Identification among crystals that contain nitrogen of a crystal with a given effective hole mass

The aim is to identify, among 14 crystals that contain nitrogen, one whose effective hole mass equals 0.484 mₑ within 0.070 mₑ. Each candidate is calculated separately in VASP using PBEsol.

For each candidate, the band gap is available from earlier work and appears in the table below.

\begin{tabular}{lrr}
\hline
candidate & structure & band gap (eV) \\
\hline
HfTiPb2N4 & Cm & 2.0 \\
YAlGaInN4 & Cm & 1.2 \\
ZnAl6SiN8 & Pm & 2.8 \\
Sc4GaN5 & R3m & 2.5 \\
ScGaB2N4 & P-42m & 2.2 \\
TlNO3 & R3m & 3.0 \\
Al4InN5 & R-3m & 2.9 \\
GaAlN2 & P-6m2 & 1.9 \\
Hf2SiGe3N8 & R-3m & 2.1 \\
YAl3P2N2 & Cm & 0.7 \\
InAlN2 & P-4m2 & 1.1 \\
AlIn2B3N6 & P31m & 2.0 \\
TaAgN2 & R-3m & 1.0 \\
Y2Ga5N7 & R-3m & 0.9 \\
\hline
\end{tabular}

For crystals that contain nitrogen, previous results show a tendency for the effective hole mass to be larger where the band gap is larger. This is used to guide the search.

1. The initial calculation, for AlIn2B3N6, returns 0.658 mₑ.
2. That is too high, so the next candidate has a smaller band gap: GaAlN2, at 1.9 eV. It gives 0.446 mₑ.

This crystal therefore meets the target of 0.484 mₑ within the tolerance and is the one sought.